We seek the pressure that brings the lattice parameter a of MgS (rock salt) to 5.0006 Å. The tolerance is 0.0090 Å. Calculations use PET-OMAD-S in UPET 0.3.1. Calculations are available only at 0, 2.5, 5 and 10 GPa.

At 0 GPa, the result is 5.1779 Å.
The value so far is too high. Since pressure usually shortens the lattice parameters, the next run uses 5 GPa. It gives 5.0818 Å.
The last two runs suggest, by a straight line, about 9.2 GPa. The closest setting we can use is 10 GPa. It yields 4.9958 Å.
The tolerance is met, and the search ends here.

The following table gives every run in sequence.

| pressure (GPa) | a (Å) |
|---|---|
| 0 | 5.1779 |
| 5 | 5.0818 |
| 10 | 4.9958 |